The task: find the pressure that gives SnSiO4 (P2_1/c) a mean nearest-neighbour distance of 1.814 Å, within 0.001 Å. We calculate with PET-MAD-S 1.6 in UPET 0.3.1. Only a fixed set of settings is available: 0, 2, 4 and 8 GPa.

The first run, at 8 GPa, gives 1.800 Å. Here pressure usually brings the atoms closer together. Our result is too low, so 4 GPa is the sensible next step. It yields 1.807 Å.

The linear estimate from the last two runs is about 0.0 GPa. The nearest setting we can use is 0 GPa. The result is 1.814 Å. This meets the target of 1.814 Å. The search ends.